Search among 11 crystals that contain phosphorus for a longitudinal speed of sound of 7.767 km/s, within 0.100 km/s. Each longitudinal speed of sound is calculated separately, with PBE in Quantum ESPRESSO 7.5.

Earlier calculations give the mean nearest-neighbour distance of each candidate:

| candidate | structure | mean nearest-neighbour distance (Å) |
|---|---|---|
| Al3As2P | I-4m2 | 2.439 |
| B2PN | P3m1 | 1.699 |
| GaInP2 | P-4m2 | 2.451 |
| ScAlP2 | P3m1 | 2.430 |
| LiBeP | P4/nmm | 2.343 |
| InP | rock salt | 2.767 |
| GaBP2 | P-4m2 | 2.123 |
| RuP2 | Pnnm | 2.287 |
| Ga2AsP | P-4m2 | 2.423 |
| GaIn3P4 | P-43m | 2.478 |
| Ga2PN | P-4m2 | 2.127 |

Earlier data on crystals that contain phosphorus help here. Those with a larger mean nearest-neighbour distance tend to have a lower longitudinal speed of sound. So the mean nearest-neighbour distance points to the next candidate. First candidate: InP, giving 4.618 km/s. Too low. Next comes a crystal with a smaller mean nearest-neighbour distance, LiBeP (2.343 Å). Result: 7.757 km/s. This crystal matches the target 7.767 km/s. The search stops after two runs.